At which biaxial strain in the (001) plane does AuSn8Sb (C222) reach a density of 7.58 g/cm³, within 0.01 g/cm³? This is determined by calculations with r2SCAN in the unnamed plane-wave code. The data set contains runs at 0, +0.75, +1.5 and +2.25 % and at no other settings.

The search starts at +2.25 %, which gives 7.47 g/cm³.

+1.5 % is chosen next. The value so far is too low, and stretching a crystal usually lowers its density. The run with +1.5 % gives 7.53 g/cm³.

A straight line through the last two runs reaches the target at about +0.88 %. The nearest available setting is +0.75 %, which gives 7.58 g/cm³.

With 7.58 g/cm³ at +0.75 %, the target of 7.58 g/cm³ is met after three runs.